Problem: find the pressure for which the lattice parameter c of Ni3Pd (Cmmm) equals 8.39 Å within a tolerance of 0.01 Å. Calculations use PET-OMat-S in UPET. Consider only 0, 4, 8 and 16 GPa, since runs at any other setting are not possible here.

Start with 0 GPa. The result is 8.46 Å. The current result is too high. It is known that pressure usually shortens the lattice parameters. The search therefore moves to 8 GPa, which gives 8.31 Å.

Drawing a straight line through the last two results puts the target near 3.7 GPa. The closest setting available is 4 GPa. It gives 8.38 Å. The tolerance is satisfied, and the search is complete.